Search among films with (010) faces for a target ionisation energy

Goal: find which of 10 films with (010) faces has an ionisation energy of 5.16 eV, within 0.10 eV. Candidates are calculated one at a time with HSE06@PBE in GPAW. The structures used here had been relaxed with PBE.

The table lists the band gap of each candidate as obtained in earlier calculations.

<table>
<tr><th>candidate</th><th>crystal structure</th><th>film</th><th>band gap (eV)</th></tr>
<tr><td>MgSn2O3(010)</td><td>P2_1/m</td><td>4.0 Å</td><td>3.442</td></tr>
<tr><td>HfO2(010)</td><td>Pca2_1</td><td>15.1 Å</td><td>5.298</td></tr>
<tr><td>CsPbBr3(010)</td><td>Pnma</td><td>4.7 Å</td><td>4.645</td></tr>
<tr><td>ZnCdO2(010)</td><td>Pmc2_1</td><td>6.1 Å</td><td>2.255</td></tr>
<tr><td>AlGa2SbAs2(010)</td><td>Cm</td><td>6.3 Å</td><td>0.808</td></tr>
<tr><td>Ga2Se3(010)</td><td>Cc</td><td>18.0 Å</td><td>2.015</td></tr>
<tr><td>MgSiSb2(010)</td><td>Pna2_1</td><td>13.5 Å</td><td>1.271</td></tr>
<tr><td>AlInO3(010)</td><td>Cc</td><td>9.2 Å</td><td>3.681</td></tr>
<tr><td>MgZnO2(010)</td><td>C2/m</td><td>6.1 Å</td><td>2.671</td></tr>
<tr><td>TlAgTe(010)</td><td>Pnma</td><td>9.9 Å</td><td>1.808</td></tr>
</table>

Earlier results show that for films with (010) faces the band gap and the ionisation energy mostly rise together: a larger band gap, a higher ionisation energy. The choice follows this rule. HfO2(010) comes first and gives 8.24 eV. Above target. The next candidate, MgSiSb2(010), has a smaller band gap of 1.271 eV and gives 5.20 eV. This crystal fits the target within tolerance, so the search stops here.